The aim here is to find the strain along [100] under uniaxial stress at which TaW2Si4Ge2 (Cm) has a volume per atom of 14.31 Å³, within 0.02 Å³, using PBEsol calculations in VASP 6.6.1. Runs are possible at -2, -1, 0, +1 and +2 % and at no other setting.

We start at -1 %, which gives 14.10 Å³.

At this point the result is too low. It is known that stretching a crystal usually gives it more volume, so the search moves to 0 %, obtaining 14.20 Å³.

A linear estimate from the last two results puts the target at roughly +1.1 %, so the next run is at +1 %. It gives 14.30 Å³.

As this falls within the tolerance, the search is complete after three runs.